### Dependence of the density of InCuO2 (P4mm) on pressure

Calculations with VASP at the PBE level are used to find the pressure at which InCuO2 (P4mm) has a density of 6.60 g/cm³ ± 0.06 g/cm³. The data set contains runs at 0, 4, 8, 12 and 16 GPa and at no other settings.

Run 1: 16 GPa, result 7.91 g/cm³.

The current value is too high. Since pressure raises the density, the next setting is 12 GPa, which gives 7.73 g/cm³.

The last step moved in the right direction but not far enough. The next run, at 8 GPa, gives 7.55 g/cm³.

Right direction, insufficient step. Next run at 4 GPa: 7.25 g/cm³.

From the last two points, a straight line predicts the target at about −4.7 GPa. Running at 0 GPa, the nearest available value, gives 6.62 g/cm³.

That lies within the tolerance, so no further runs are made.